This search seeks the biaxial strain in its plane for which the mean nearest-neighbour distance of HfSnSe2S2 (single layer) equals 2.6104 Å within 0.0010 Å. All runs are vdW-DF-C09 calculations in SIESTA. Only the settings -1.6, -0.8, 0, +0.8 and +1.6 % are available for calculation.

At +0.8 %, the first run yields 2.6233 Å. The search has so far given a value that is too high. We used the fact that stretching a crystal usually moves its atoms apart to choose the next setting. That setting is 0 %. The result is 2.6172 Å. The last two runs, joined by a straight line, point to about -0.89 %. The closest available setting, -0.8 %, gives 2.6110 Å. This result matches the target of 2.6104 Å within the tolerance. The search ends here, after three runs.